A target volume per atom among crystals of space group P2/m that contain sulfur

Using PBE+D3(BJ) in the unnamed plane-wave code, we calculate the volume per atom of 9 crystals of space group P2/m that contain sulfur one at a time until one lies within 0.3 Å³ of 27.4 Å³. Each candidate's mean atomic mass is already available. The table lists it.

```
candidate  mean atomic mass (u)
Sb4Te3S3                  96.60
HfTiSe2S2                 74.74
GeSeS                     61.22
PtSnSe2S2                 89.31
TiSnS4                    49.14
NbSbS4                    57.15
NbPtS4                    69.37
PtWS4                     84.53
Bi4Te3S3                 131.49
```

For crystals of space group P2/m that contain sulfur, earlier results link a higher mean atomic mass to a larger volume per atom in most cases. The choice of candidates follows this rule.

We start with Bi4Te3S3 and obtain a volume per atom of 29.6 Å³.

Since the value is above the target, the next choice is Sb4Te3S3, whose mean atomic mass is lower at 96.60 u. The result is 27.5 Å³.

This crystal is the one that was looked for, and the search ends.